To find a crystal among 12 crystals that contain silicon with a density of 5.51 g/cm³ (within 0.20 g/cm³), I calculated candidates one at a time using PBE in GPAW 26.7.0. For all candidates, the mean atomic mass is known beforehand:

```
candidate           mean atomic mass (u)
LaFePtSi2 (I-4m2)                  89.20
SiGe4SnN8 (I-4)                    39.24
Ta2SiC (Pmm2)                     100.50
Mg4SiSn (P4/mmm)                   40.67
SiGeO4 (P2_12_12)                  27.45
HfTi3Si2Ge2 (Pmm2)                 65.44
Co2SiGe (P4/mmm)                   54.65
CaMg7Si4 (P-43m)                   26.88
NbSiAs (P4/nmm)                    65.30
MnFe2Si (Heusler)                  48.68
HfSi2N4 (I-42d)                    41.53
Ni3RuSi4 (R3)                      48.69
```

Among crystals that contain silicon, a higher mean atomic mass mostly goes with a higher density, at least in earlier results. That is a useful guide here.

For HfSi2N4, the first candidate, the calculation gives 6.47 g/cm³. Since the result is above the target, I picked SiGeO4, with a lower mean atomic mass of 27.45 u, and got 5.21 g/cm³. With the last result too low, SiGe4SnN8 follows (mean atomic mass 39.24 u, which is higher), and it gives 5.43 g/cm³. With that, the search is over, since this crystal meets the target within tolerance.